The density of FeNi4Pt (P3m1) as a function of biaxial strain in the (0001) plane

This search seeks the biaxial strain in the (0001) plane for which FeNi4Pt (P3m1) has a density of 11.240 g/cm³, with a tolerance of 0.010 g/cm³. Each run is a PET-OMat-S calculation performed in UPET. Within this study, a crystal can be evaluated at -1, -0.5, 0, +0.5 and +1 % only.

Starting at 0 %, one obtains 11.175 g/cm³. So far the value is too low. It is known that stretching a crystal usually lowers its density. The search therefore moves to −1 %, and the result is 11.319 g/cm³. A straight line through the last two results reaches the target at about −0.45 %. The nearest available setting, −0.5 %, gives 11.246 g/cm³. This value satisfies the tolerance, and the search therefore ends.